Which of 8 crystals with the cubic Laves structure has an elastic constant C12 of 99.9 GPa, within 3.0 GPa? The elastic constant C12 is calculated for one candidate at a time with r2SCAN in GPAW. Earlier calculations give the formation energy of each candidate, as listed below.

```
candidate  formation energy (eV/atom)
CaPd2                          -0.719
LaPt2                          -1.145
Au2Bi                           0.018
SrPd2                          -0.668
SrPt2                          -0.931
YAl2                           -0.600
LuAl2                          -0.554
LaAl2                          -0.548
```

The choice is guided by a trend seen in earlier results for crystals with the cubic Laves structure: those with a higher formation energy mostly show a lower elastic constant C12.

1. The calculation for CaPd2, the first candidate, gives 85.2 GPa.
2. The result is below the target. The next candidate, SrPt2, has a lower formation energy of -0.931 eV/atom and gives 98.7 GPa.

With this result the target is met, and the search among the crystals is complete.